Matching a set ionisation energy within a group of films that contain rubidium

The search looks among 10 films that contain rubidium for one with an ionisation energy of 4.46 eV, within 0.10 eV. Each candidate is calculated in turn with PBE in VASP.

Earlier calculations give the band gap of each candidate. The table below lists them.

| candidate | crystal structure | film | band gap (eV) |
|---|---|---|---|
| Rb3B3H8Cl4(001) | – | 10 Å, Cl at the surface | 1.34 |
| Rb3Bi(0001) | P6_3/mmc | 5.8 Å | 0.15 |
| Rb2O(10-11) | R-3m | 14.6 Å | 0.29 |
| Rb2KScH6(110) | Fm-3m | 6.5 Å | 3.01 |
| Rb2SnO2(100) | P2_12_12_1 | 11.8 Å | 1.94 |
| RbMnBr3(10-10) | P6_3/mmc | 19.8 Å | 1.21 |
| RbKH2(11-20) | R-3m | 6.2 Å | 2.13 |
| RbAlO2(100) | Pna2_1 | 8.5 Å | 2.29 |
| RbNaTiF6(110) | F-43m | 12.0 Å | 4.25 |
| Cs2Rb2Se3S3(010) | Cm | 8.0 Å | 1.26 |

Earlier results for films that contain rubidium suggest a rule. A larger band gap mostly comes with a higher ionisation energy. Candidates were chosen with this in mind.

1. The first calculation, for Rb2O(10-11), gives 1.76 eV.
2. This is too low. A crystal with a larger band gap is next. This is RbKH2(11-20), with a band gap of 2.13 eV. It gives 3.27 eV.
3. The result is too low. The next crystal, Rb2KScH6(110), has a larger band gap of 3.01 eV. It yields 4.41 eV.

This is the crystal that was looked for. No further crystals were checked.